Matching a required change in volume per atom within a set of barium-doped crystals

We are looking for a change in volume per atom of 4.170 %, within 0.300 %, among 13 barium-doped crystals. The change in volume per atom is calculated for one crystal at a time, with SevenNet-0 in SevenNet. Here is the distance to the site's neighbours of each candidate, taken from earlier calculations.

```
candidate  crystal structure                      defect  mean distance to neighbours (Å)
CaWO4                 I4_1/a  Ba-doped, cell of 24 atoms                           2.6892
SrS                rock salt  Ba-doped, cell of 32 atoms                           3.1204
K4HgP2                  R-3m  Ba-doped, cell of 28 atoms                           3.6954
KMgP                  P4/nmm  Ba-doped, cell of 24 atoms                           3.6154
SrCd2As2               P-3m1  Ba-doped, cell of 30 atoms                           3.2914
SrPt3P                P4/nmm  Ba-doped, cell of 30 atoms                           3.4176
SrTiO3      cubic perovskite  Ba-doped, cell of 40 atoms                           2.8346
Sr2TiFeO6              Fm-3m  Ba-doped, cell of 40 atoms                           2.8441
Cs2SnCl6               Fm-3m  Ba-doped, cell of 36 atoms                           3.5430
La2O3                   Ia-3  Ba-doped, cell of 40 atoms                           2.6856
K2CaC2O6                R-3m  Ba-doped, cell of 44 atoms                           2.9541
Cs2TeCl6               Fm-3m  Ba-doped, cell of 36 atoms                           3.5312
CsCdF3      cubic perovskite  Ba-doped, cell of 40 atoms                           3.0028
```

Earlier results for barium-doped crystals show that those with a larger distance to the site's neighbours mostly have a smaller change in volume per atom. We use this to guide the choice.

We start with Ba-doped CaWO4, which gives 7.480 %. That's above the target. Next is Ba-doped CsCdF3, whose distance to the site's neighbours is larger at 3.0028 Å, and it gives -0.503 %. A straight line through the last two results puts the target at a distance to the site's neighbours of about 2.8192 Å. Of the remaining candidates, Ba-doped SrTiO3 comes nearest (2.8346 Å), and it gives 0.879 %. The search ends without finding a suitable crystal. By our rule and the values computed so far, the distance to the site's neighbours should lie between 2.6892 Å and 2.8346 Å, yet none of the remaining candidates falls there. The closest result was for Ba-doped SrTiO3, which gave 0.879 %.